### Crystals that contain tantalum screened for a target effective hole mass

The question addressed here is which of 15 crystals that contain tantalum reaches an effective hole mass of 1.38 mₑ, with a tolerance of 0.07 mₑ. It is answered by calculating the effective hole mass with r2SCAN in VASP 6.6.1, candidate by candidate.

The table below shows the band gap of each candidate, as obtained in earlier calculations.

```json
[
  {"candidate": "TaNbAg2O6 (R3)", "band gap (eV)": 2.26},
  {"candidate": "TaNbO5 (P1)", "band gap (eV)": 3.11},
  {"candidate": "Ta4Fe4Bi3Sb (P-43m)", "band gap (eV)": 1.12},
  {"candidate": "YTaNbInO8 (P2)", "band gap (eV)": 3.93},
  {"candidate": "La2YTaO7 (Cmmm)", "band gap (eV)": 3.74},
  {"candidate": "LaLuTaNbO8 (P2)", "band gap (eV)": 3.98},
  {"candidate": "TaSN (C2/m)", "band gap (eV)": 1.29},
  {"candidate": "Y2TaNbO8 (P2)", "band gap (eV)": 4.03},
  {"candidate": "NaLiTaNbSe6 (Amm2)", "band gap (eV)": 1.04},
  {"candidate": "Ta3NbO10 (Pmm2)", "band gap (eV)": 2.23},
  {"candidate": "TaInPt (half-Heusler)", "band gap (eV)": 1.23},
  {"candidate": "TaNbN2 (Pc)", "band gap (eV)": 0.63},
  {"candidate": "Sc2TaNbO8 (Immm)", "band gap (eV)": 2.68},
  {"candidate": "TaNbAg2O6 (C2)", "band gap (eV)": 1.95},
  {"candidate": "LiTa2AgO6 (Cmmm)", "band gap (eV)": 1.93}
]
```

Earlier results for crystals that contain tantalum show that those with a larger band gap mostly have a larger effective hole mass. This trend guides the choice of the next candidate.

The first candidate is Y2TaNbO8, whose effective hole mass comes out as 1.82 mₑ. Too high, so TaNbO5 is tried next, with a smaller band gap of 3.11 eV. Its result is 2.03 mₑ. For TaNbO5 the value moved in the wrong direction. This indicates that the band gap does not fully determine the result, and the search goes on. With the value too high, LiTa2AgO6 is chosen next for its smaller band gap of 1.93 eV. The calculation returns 0.97 mₑ. A linear estimate from the two most recent results places the target near a band gap of 2.39 eV. The closest remaining candidate is TaNbAg2O6 (R3) (2.26 eV), which yields 1.82 mₑ. Linear estimation from the two latest results points to a band gap near 2.09 eV. The remaining candidate closest to this is TaNbAg2O6 (C2) (1.95 eV), for which the result is 1.34 mₑ. This crystal therefore meets the target of 1.38 mₑ within the tolerance and is the one sought.